# Selecting a crystal from crystals of space group Cmm2 by its effective electron mass

Using LDA in GPAW, I calculate the effective electron mass of 8 crystals of space group Cmm2 one at a time until one reaches 0.18 mₑ within 0.01 mₑ. Earlier calculations provide the band gap for all candidates, as follows.

| candidate | band gap (eV) |
|---|---|
| Y3In5N8 | 1.177 |
| ZrGeSn2O8 | 2.147 |
| HfSiGe2O8 | 2.401 |
| Al3GaSb2As2 | 0.435 |
| ZnCd3Te2Se2 | 0.420 |
| SiGe2SnO8 | 2.005 |
| TiGeSn2O8 | 1.857 |
| SiGeSn2O8 | 1.793 |

Earlier results for crystals of space group Cmm2 show that those with a larger band gap mostly have a larger effective electron mass. I use this to choose the next candidate.

First I calculate TiGeSn2O8 and get 0.95 mₑ.

Too high, so I move to a smaller band gap and pick ZnCd3Te2Se2 (0.420 eV). The result is 0.05 mₑ.

From the last two results, a linear estimate puts the target at a band gap of about 0.628 eV. Among the remaining crystals, Al3GaSb2As2 is closest with 0.435 eV. It gives 0.12 mₑ.

Too low, so I move to a larger band gap and pick Y3In5N8 (1.177 eV). The result is 0.18 mₑ.

This is the crystal I was looking for, so the search ends here.